At what biaxial strain in the (100) plane is the Drude plasma energy of CaCuO2 (P4/mmm) equal to 4.309 eV, within 0.005 eV? PBEsol calculations in VASP give the answer. Calculations can be done at -1, 0, +1 and +2 % and at no other setting.

Starting at 0 % gives 4.340 eV. The value is above the target. With one run the direction is unknown, so a second run follows at −1 %. It gives 4.367 eV.

The last two results, joined by a straight line, hit the target at about +1.1 %. A run at +1 %, the nearest setting, gives 4.312 eV. Close enough to the target. Search finished after three runs.

The runs, in the order in which they were carried out, are as follows.

| strain (%) | Drude plasma energy (eV) |
|---|---|
| 0 | 4.340 |
| −1 | 4.367 |
| 1 | 4.312 |